Which pressure gives Al6AsP5 (P-4m2) a change in volume per atom of -1.29 %, within 0.20 %? Runs with PBE in GPAW settle this. The runs are restricted to 1, 2, 3 and 4 GPa, and no other settings are available.

Run 1 at 2 GPa: -2.35 %. Since the result falls short of the target and one run gives no direction, we next try 3 GPa and obtain -3.42 %. A linear estimate from the last two runs puts the target near 1.0 GPa. We take the closest setting, 1 GPa, and obtain -1.21 %. The result agrees with the target of -1.29 % within the tolerance, so no further runs are needed.